We search among 10 crystals that contain iodine for a crystal with an effective hole mass of 0.87 mₑ, within 0.02 mₑ. We calculate the effective hole mass for one candidate at a time with PBE in VASP.

We list the minimum direct gap of all candidates, taken from earlier calculations, in the table below.

| candidate | minimum direct gap (eV) |
|---|---|
| KIO3 (R3m) | 2.55 |
| CsMgI3 (P6_3/mmc) | 3.29 |
| Cs6IBrO2 (P4/mmm) | 0.32 |
| Ca2PI (R-3m) | 1.94 |
| CuAuI2 (P3m1) | 0.30 |
| CuI (zinc blende) | 1.12 |
| Na3I2Br (P-3m1) | 3.36 |
| Cs2AgSbI6 (Fm-3m) | 1.37 |
| TlI (CsCl type) | 2.10 |
| Ag3IBr2 (P-3m1) | 0.79 |

The choice follows a trend from earlier results: among crystals that contain iodine, a larger minimum direct gap mostly comes with a larger effective hole mass.

For Cs2AgSbI6, the first candidate, the calculation gives 0.33 mₑ.

This is too low, so we turn to a crystal with a larger minimum direct gap: Na3I2Br, with a minimum direct gap of 3.36 eV, gives 0.88 mₑ.

This crystal is therefore the one we look for, and the search ends.